The mean nearest-neighbour distance of MgMnSe2 (P-4m2) was to be brought to 2.530 Å, within 0.001 Å, by choosing the pressure. Each run used r2SCAN in the unnamed code. Runs were possible only at 0, 0.5, 1 and 1.5 GPa.

At 0 GPa, the first run gave 2.546 Å. The last value came out too high. As pressure usually brings the atoms closer together, the appropriate side was clear, and 0.5 GPa produced 2.538 Å. A straight line through the last two runs reached the target at about 1.00 GPa. The nearest available setting, 1 GPa, gave 2.530 Å. This was within the tolerance, and the search for 2.530 Å ended after three runs.

All runs described above are listed below in the order in which they were made.

```
pressure (GPa)  mean nearest-neighbour distance (Å)
0                                             2.546
0.5                                           2.538
1                                             2.530
```